The goal: among 9 crystals of three elements, find a minimum direct gap of 5.81 eV. Within 0.10 eV is fine. The minimum direct gap comes from HSE06+D3(BJ), run in VASP, candidate by candidate. One thing to know: the crystal structures came from an earlier relaxation with r2SCAN.

The table lists the mean atomic mass for each candidate. We have those numbers already.

```
candidate         structure  mean atomic mass (u)
Ga2InAs3             P6_3mc                    80
LiGe2N3              Cmc2_1                    32
Ga3In2As5               R3m                    81
CsPbBr3    cubic perovskite                   116
MgHgSe2                P3m1                    96
CsCaH3     cubic perovskite                    35
CsPbI3               P4/mbm                   144
Ga2InN3              P6_3mc                    49
Si5GeN8                  Pm                    23
```

Here is a useful trend. Among crystals of three elements, when the mean atomic mass is higher, the minimum direct gap is mostly smaller. Earlier results show this. We follow it.

1. Let's begin with LiGe2N3. We get 4.42 eV.
2. Too low. So next we want a lower mean atomic mass. That's Si5GeN8, at 23 u. It gives 5.83 eV.

That matches 5.81 eV. This is the one. It took two runs.